Which of 11 crystals that contain tin reaches a volume per atom of 25.102 Å³, within 0.800 Å³? To answer this, the volume per atom is calculated with PET-MAD-S 1.6 in UPET, one candidate after another.

The search can draw on the mean atomic mass, known for every candidate and set out in the table below.

<table>
<tr><th>candidate</th><th>structure</th><th>mean atomic mass (u)</th></tr>
<tr><td>LiCdPdSn</td><td>F-43m</td><td>86.12</td></tr>
<tr><td>Sn5PbS6</td><td>C2/m</td><td>82.76</td></tr>
<tr><td>SnSb2P2I2</td><td>R3m</td><td>96.85</td></tr>
<tr><td>ZnSnN2</td><td>Pca2_1</td><td>53.03</td></tr>
<tr><td>Si5Ge8Sn3</td><td>Pmm2</td><td>67.35</td></tr>
<tr><td>SiSnPb</td><td>Cm</td><td>118.00</td></tr>
<tr><td>Ge2SnPb3</td><td>P3m1</td><td>147.59</td></tr>
<tr><td>HfSiSn2O8</td><td>R3m</td><td>47.67</td></tr>
<tr><td>Ti3SnO8</td><td>Immm</td><td>32.53</td></tr>
<tr><td>BeSnP2</td><td>I-42d</td><td>47.42</td></tr>
<tr><td>MgZn5Sn2Te8</td><td>P3m1</td><td>100.59</td></tr>
</table>

Among crystals that contain tin, a higher mean atomic mass has mostly gone together with a larger volume per atom in earlier results, which provides a guide for the search. The search begins with BeSnP2, whose volume per atom comes out as 19.946 Å³. The result lies below the target, so the next candidate should have a higher mean atomic mass. This is Si5Ge8Sn3, whose mean atomic mass is 67.35 u, and it yields 23.981 Å³. A straight line through the last two results puts the target at a mean atomic mass of about 72.89 u. Among the remaining candidates, Sn5PbS6 comes nearest, with 82.76 u, and it gives 25.142 Å³. It follows that this is the crystal being looked for, found after three runs.